Hf2TiVO8 (C2/m): density against biaxial strain in the (001) plane

At what biaxial strain in the (001) plane does the density of Hf2TiVO8 (C2/m) reach 7.30 g/cm³, within 0.01 g/cm³? To be settled by PBEsol calculations in VASP 6.6.1. Only -2.4, -1.6, -0.8 and 0 % can be run, and nothing else is available.

Run 1, at 0 %, gives 7.22 g/cm³. The result is too low, and stretching a crystal usually lowers its density. Moved to −0.8 % accordingly, which gives 7.26 g/cm³.

From a linear estimate the target lies at about −1.60 %. The run at −1.6 %, as near as is available, gives 7.30 g/cm³. This is close enough to 7.30 g/cm³, so the search ends here, after three runs.